### Picking a crystal by ionisation energy from films that contain antimony

I look among 9 films that contain antimony for one with an ionisation energy of 5.41 eV, to within 0.01 eV. Each candidate is calculated in turn with r2SCAN in VASP. The structures were relaxed beforehand with PBE, not with the method used here.

From earlier calculations I already have the band gap of each candidate:

```
candidate,crystal structure,film,band gap (eV)
BiSb3Te3Se3(010),Cm,8.3 Å,1.1
CaZn2Sb2(10-11),P-3m1,6.9 Å,0.8
Al5GaSb6(010),Cm,19.8 Å,0.9
AlGaSbAs(11-20),P3m1,8.4 Å,1.3
Al3Sb2P(100),I-4m2,10.6 Å,0.6
In3SbAsN(11-20),P3m1,8.3 Å,0.4
Al2InSb2As(11-20),P3m1,4.4 Å,1.8
MgSiSb2(010),Pna2_1,13.5 Å,1.0
Al5SbAs3P(010),Imm2,4.1 Å,1.7
```

For films that contain antimony, earlier results suggest that the ionisation energy is mostly higher where the band gap is larger. I pick candidates on that basis.

The first crystal I calculate is BiSb3Te3Se3(010), with an ionisation energy of 5.12 eV. The result is too low. Next is Al5SbAs3P(010), with a band gap of 1.7 eV, which is larger. It gives 5.27 eV. That is below the target. I move to a larger band gap and take Al2InSb2As(11-20) (1.8 eV), which gives 5.41 eV. That is the one. I stop here.